Which of 13 crystals of space group Cmmm that contain oxygen has a minimum direct gap of 2.65 eV, within 0.09 eV? I calculate the minimum direct gap one candidate at a time with r2SCAN in VASP 6.6.1. The table below lists the formation energy of every candidate, taken from earlier calculations.

| candidate | formation energy (eV/atom) |
|---|---|
| ZnPt3O6 | −0.8715 |
| InPO4 | −1.7665 |
| ScAsO4 | −2.3622 |
| SrCaTi2O6 | −3.4683 |
| Zn2SiO4 | −2.0594 |
| Ba3Ti2SnO9 | −3.1326 |
| InAsO4 | −1.4826 |
| NbInO4 | −2.5005 |
| Zn2GeO4 | −1.6766 |
| Pb2OF2 | −1.8868 |
| Zn2PbO4 | −1.3534 |
| TaNbO5 | −2.8614 |
| Zn2SnO4 | −1.7129 |

Earlier results for crystals of space group Cmmm that contain oxygen show that those with a higher formation energy mostly have a smaller minimum direct gap. I use this to guide the choice.

1. First, Pb2OF2: 2.12 eV.
2. The result is below the target. Next is ScAsO4, whose formation energy is lower at −2.3622 eV/atom. It gives 1.44 eV.
3. The result of ScAsO4 moved away from the target, against the rule of thumb, so the formation energy is not all that counts. Since the value falls short, I move to a lower formation energy and choose SrCaTi2O6 (−3.4683 eV/atom). The result is 2.60 eV.

This crystal fits the requirement. Search complete.